Searching crystals that contain tantalum for a chosen mean nearest-neighbour distance

One by one, 10 crystals that contain tantalum are calculated with MACE-MPA-0 in MACE, with the goal of finding a mean nearest-neighbour distance of 2.3948 Å within 0.0200 Å. We start from the mean atomic mass of the candidates, which is known and listed here.

```
candidate    structure  mean atomic mass (u)
Ta3C2         P6_3/mmc                   113
ScTaCd2O6       P4/mmm                    55
TaNbMo            P3m1                   123
TaSiC2             R3m                    58
Ta2NbC3           Immm                    82
Ta2Ag2P3Cl3       Amm2                    78
TaGaN2O           C2/m                    59
Ta2AsP           P-6m2                   117
ZrTa2B3          P-3m1                    81
Ta3Al3N8            Pm                    53
```

The choice of candidates is guided by earlier results for crystals that contain tantalum, in which a higher mean atomic mass usually came with a larger mean nearest-neighbour distance. We begin with TaSiC2, for which the calculation gives 1.9584 Å. Being below the target, this result leads us to Ta3C2, which has a higher mean atomic mass of 113 u. The calculation returns 2.1586 Å. This is too low, so a crystal with a higher mean atomic mass is chosen next: TaNbMo, with a mean atomic mass of 123 u. It gives 2.7780 Å. A linear estimate from the last two results suggests a mean atomic mass near 117 u. The closest remaining candidate is Ta2AsP, with 117 u, which yields 2.5511 Å. After four runs, the search closes without finding the crystal it was looking for. Judging from the results and the guiding rule, that crystal should have a mean atomic mass somewhere between 113 u and 117 u, yet no remaining candidate lies in this interval. The nearest value obtained was 2.5511 Å, for Ta2AsP.